In search of the right share of Se replaced by S: the density of SnBi2Se3 (Immm)

My question here is simple: what share of Se replaced by S brings the density of SnBi2Se3 (Immm) to 7.57 g/cm³, give or take 0.03 g/cm³? To find out, I ran PBE calculations in VASP 6.6.1. Only the following settings could be computed: 0, 33.3, 66.7 and 100 %.

My first run, at 66.7 %, gives 7.11 g/cm³.

Too low, but a single run does not show which way the value moves. A second run at 0 % gives 7.55 g/cm³.

That is close enough to the target of 7.57 g/cm³, so the search ends after two runs.